### Searching crystals that contain rubidium for a given transverse speed of sound

The candidates are 11 crystals that contain rubidium. The goal is a transverse speed of sound of 1.022 km/s, within 0.070 km/s. Each candidate is calculated separately with PET-OMat-S in UPET 0.3.1. Each candidate has a mean nearest-neighbour distance from earlier calculations. These values are collected in the following table.

<table>
<tr><th>candidate</th><th>mean nearest-neighbour distance (Å)</th></tr>
<tr><td>RbGa6Au4 (P-6m2)</td><td>2.78</td></tr>
<tr><td>Rb2Ge2I3Cl3 (Pmmm)</td><td>2.97</td></tr>
<tr><td>Rb2Bi3 (Fmmm)</td><td>3.43</td></tr>
<tr><td>Rb2Sn4Br5Cl5 (Cm)</td><td>2.82</td></tr>
<tr><td>RbAl6Au4 (P-6m2)</td><td>2.74</td></tr>
<tr><td>Rb3NaH4 (Pmmm)</td><td>2.79</td></tr>
<tr><td>RbLaSi4 (C222_1)</td><td>2.68</td></tr>
<tr><td>RbSr3AsSe2 (P4/mmm)</td><td>3.10</td></tr>
<tr><td>Rb4MoSe2S2 (Cmm2)</td><td>2.84</td></tr>
<tr><td>RbBiO3 (cubic perovskite)</td><td>2.35</td></tr>
<tr><td>RbKCo2F6 (Fm-3m)</td><td>2.25</td></tr>
</table>

The choice of candidates is guided by earlier results for crystals that contain rubidium. In these, the transverse speed of sound is mostly lower when the mean nearest-neighbour distance is larger. The first candidate is Rb3NaH4. Its transverse speed of sound comes out as 1.710 km/s. The value is too high. RbSr3AsSe2 is calculated next, because its mean nearest-neighbour distance of 3.10 Å is larger. The result is 2.045 km/s. The result for RbSr3AsSe2 does not follow the rule of thumb. It lies further from the target. Other factors besides the mean nearest-neighbour distance matter. Since the value is too high, the next crystal needs a larger mean nearest-neighbour distance. Rb2Bi3 has a mean nearest-neighbour distance of 3.43 Å. Its calculated value is 1.027 km/s. The target of 1.022 km/s is met by this crystal. The search stops after three runs.